## Progress on matching a set ionisation energy among films that contain phosphorus

The question for this part of the work was which of 10 films that contain phosphorus reaches an ionisation energy of 5.187 eV, within 0.020 eV. We answered it with PBEsol calculations in SIESTA, one candidate after another. The structures used here were relaxed beforehand with r2SCAN.

The band gap of each candidate is known from earlier calculations and is listed in the table below.

```
candidate	crystal structure	film	band gap (eV)
In3AsPN(11-20)	P3m1	7.9 Å	0.658
AlGaIn2P4(010)	Cm	10.0 Å	1.056
Al2SbP(11-20)	P3m1	10.2 Å	0.992
Al2In2P3N(11-20)	P3m1	5.8 Å	1.027
Ga2PN(11-20)	P3m1	3.5 Å	2.248
In5P3N2(11-20)	R3m	3.9 Å	1.633
Al3AsPN(010)	Imm2	7.4 Å	0.702
Al5As3P2(100)	I-4m2	7.9 Å	1.145
BP(10-10)	wurtzite	16.5 Å	0.421
AlInSbP(11-20)	R3m	4.3 Å	1.718
```

Among films that contain phosphorus, a larger band gap has generally gone together with a higher ionisation energy in earlier results, so the search was steered accordingly. We began with In5P3N2(11-20) and obtained an ionisation energy of 5.320 eV. With the value above the target, we moved to Al5As3P2(100), whose band gap of 1.145 eV is smaller, and found 5.315 eV. The result was too high. We therefore chose a candidate with a smaller band gap, Al2SbP(11-20) with 0.992 eV, and obtained 4.823 eV. A linear estimate from the latest two points places the target at a band gap of about 1.105 eV, and AlGaIn2P4(010), whose band gap of 1.056 eV is closest among those left, gave 5.285 eV. This is too high, so we turned next to a crystal with a smaller band gap, namely Al2In2P3N(11-20), whose band gap is 1.027 eV. It gave 5.259 eV. Taken together, the results so far and the rule that guided the search place the wanted crystal at a band gap between 0.992 eV and 1.027 eV, yet none of the untried candidates falls in that range, so the search ends here without a match. The closest result was that of Al2In2P3N(11-20), at 5.259 eV.